Longitudinal speed of sound of crystals of space group P3m1: screening for a target value

One candidate at a time, PET-MAD-S 1.6 calculations in UPET are used to find which of 14 crystals of space group P3m1 reaches a longitudinal speed of sound of 5.5 km/s, to within 0.1 km/s. Values of mean nearest-neighbour distance for the candidates are known from earlier calculations and are given in the following table.

\begin{tabular}{lr}
\hline
candidate & mean nearest-neighbour distance (Å) \\
\hline
GeSn3C2 & 2.2592 \\
Hf3TiAl2C2 & 2.3943 \\
YGaN2 & 2.0212 \\
Cd4TeS3 & 2.5774 \\
Si5Sn & 2.3896 \\
Ga3AsPN & 2.1737 \\
GaB2P3 & 2.0241 \\
Zn4TeSe2S & 2.4358 \\
K2Pb2SbP & 3.0402 \\
Si5Ge6Sn & 2.4239 \\
Nb5MoP3C3 & 2.3077 \\
Mg2PBr & 2.5669 \\
Al6SbAs3P2 & 2.4412 \\
AlGaSbP & 2.4543 \\
\hline
\end{tabular}

Previous results show that, for crystals of space group P3m1, the mean nearest-neighbour distances and longitudinal speeds of sound mostly move in opposite directions: a larger mean nearest-neighbour distance goes with a lower longitudinal speed of sound. The choice was made accordingly. First run, Hf3TiAl2C2: longitudinal speed of sound 5.7 km/s. Above target, hence a candidate with a larger mean nearest-neighbour distance: Zn4TeSe2S (mean nearest-neighbour distance 2.4358 Å) gives 4.4 km/s. Too low. Next is Si5Ge6Sn, whose mean nearest-neighbour distance is smaller (2.4239 Å). Result: 5.5 km/s. This matches the target within the tolerance, and the search ends with this crystal.